### Search over strain along [001] under uniaxial stress for a target density in VWN2 (Pmm2)

The strain along [001] under uniaxial stress is sought at which VWN2 (Pmm2) has a density of 11.545 g/cm³ (tolerance 0.007 g/cm³). Runs are done with PET-OMat-S in UPET 0.3.1. Calculations are restricted to the settings -2.4, -1.6, -0.8 and 0 %.

The initial calculation is made at 0 % and returns 11.443 g/cm³.

Status: the value is too low. It is known that stretching a crystal usually lowers its density. Setting -1.6 % lies on the side this indicates, and its result is 11.541 g/cm³.

This is within tolerance of the target, and the search ends.